The question addressed here is what pressure gives Al2PN (P3m1) a density of 2.86 g/cm³, allowing a deviation of 0.02 g/cm³. It is answered by calculations with r2SCAN in VASP 6.6.1. Only the following settings can be computed: 0, 5, 10, 15 and 20 GPa.

At 0 GPa, the initial calculation yields 2.74 g/cm³. So far the value is too low. It is known that pressure raises the density. The search therefore continues with 10 GPa, and the result is 2.95 g/cm³. According to a straight line through the last two values, the target should be met at roughly 5.7 GPa. The run at 5 GPa, the nearest setting available, gives 2.85 g/cm³. This result is close enough to the target, within the stated tolerance, and the search ends at this point.